The search described here concerns the biaxial strain in the (0001) plane at which the band gap of AlInO3 (R32) attains 2.52 eV, allowing a deviation of 0.01 eV. It relies on calculations with PBE+D3(BJ), run in GPAW. The atomic positions and cell shapes were taken from earlier relaxations carried out with PBEsol. Results can be obtained at -0.5, 0, +0.5 and +1 %, and at no other settings.

The first run, at 0 %, gives 2.59 eV. As the value is too high and the direction of change is not yet known, a second run at +0.5 % is performed, with a result of 2.52 eV. The value falls within the accepted tolerance, which brings the search to an end after two runs.